### Crystals of space group P3m1: search by maximum zone-centre phonon frequency without LO shift

Among 13 crystals of space group P3m1, a crystal is sought whose maximum zone-centre phonon frequency without LO shift is 473.22 cm⁻¹ ± 20.00 cm⁻¹. Candidates are calculated one by one with PET-MAD-S 1.6 in UPET 0.3.1. The mean atomic mass of each candidate, known beforehand, is given in the table.

```
candidate    mean atomic mass (u)
MgPbSe2                        97
Ga5GeSn2                       82
Ga3In3As2N4                    63
ScInBN3                        35
TaAl2WN4                       59
HgSnPN                         91
Si5Ge3                         45
Cd2HgSeS2                      95
Si2Sn3C3                       56
YScBN3                         31
AlGaSbP                        62
Li6AlSn5                       55
MgCdHgTe3                     120
```

Among crystals of space group P3m1, a higher mean atomic mass has in earlier results mostly gone with a lower maximum zone-centre phonon frequency without LO shift. The choice of candidates follows this rule. Calculation begins with AlGaSbP, which gives 412.66 cm⁻¹. Since the value lies below the target, Li6AlSn5 is chosen for its lower mean atomic mass of 55 u. It yields 334.42 cm⁻¹. The result for Li6AlSn5 runs counter to the expected trend and moves away from the target, which shows that more than the mean atomic mass is involved. Further candidates are calculated. Since the value lies below the target, ScInBN3 is chosen for its lower mean atomic mass of 35 u. It yields 684.48 cm⁻¹. From a straight line through the two latest results, the mean atomic mass sought is about 47 u, so Si5Ge3, whose mean atomic mass of 45 u is nearest among those remaining, is calculated next. It gives 484.60 cm⁻¹. The tolerance is met, and this crystal is the one looked for. The search took four runs.